Sought: which of 16 crystals that contain cadmium has a formation energy of -0.23 eV/atom, within 0.05 eV/atom. The formation energy is calculated with PBEsol in VASP 6.6.1, one candidate at a time.

The candidates and their volume per atom, taken from earlier calculations:

```
candidate	volume per atom (Å³)
Zn2CdO3 (Cm)	13.21
NaCdC12 (P6/mmm)	12.90
MgZn3Cd4Te8 (I-4m2)	31.65
Mg2ZnCdO4 (P3m1)	12.90
CdNiO4 (Imma)	14.66
Cd4Te3Se (P3m1)	32.68
Cd5HgTe6 (P31m)	34.30
CdAg (CsCl type)	18.13
ZnCdGeO3 (P3m1)	14.40
Be3Cd3TeS5 (P3m1)	20.43
Zn2CdO3 (Cmc2_1)	13.14
Cd2SbBr (P3m1)	34.06
MgSc6CdC2 (Fm-3m)	18.78
MgCdCu2O4 (R3m)	12.41
CdS (rock salt)	19.74
Ca2MgCd3Sb4 (Cm)	27.86
```

Previous results for crystals that contain cadmium indicate that a larger volume per atom mostly comes with a higher formation energy. Candidates were chosen with this in mind.

Mg2ZnCdO4 is calculated first. Its formation energy comes out as -1.95 eV/atom. To bring the result up, Cd2SbBr is calculated next, with a larger volume per atom of 34.06 Å³. It gives -0.25 eV/atom. With this, a crystal matching the target of -0.23 eV/atom is identified. The search ends here.